### Determination of the biaxial strain in the (010) plane at which ScTi3C4 (Cmmm) attains a specified volume per atom

The biaxial strain in the (010) plane at which the volume per atom of ScTi3C4 (Cmmm) reaches 9.958 Å³, within 0.050 Å³, is sought. It is determined by calculations with PBEsol in VASP 6.6.1. No settings other than -3, -1.5, 0, +1.5 and +3 % are available for runs.

The search is begun at 0 %, where 10.438 Å³ is found.

A value that is too high has been obtained up to this point. Given that stretching a crystal usually gives it more volume, the next run is made at -3 %. The result is 9.958 Å³.

With this result inside the tolerance, the search is complete after two runs.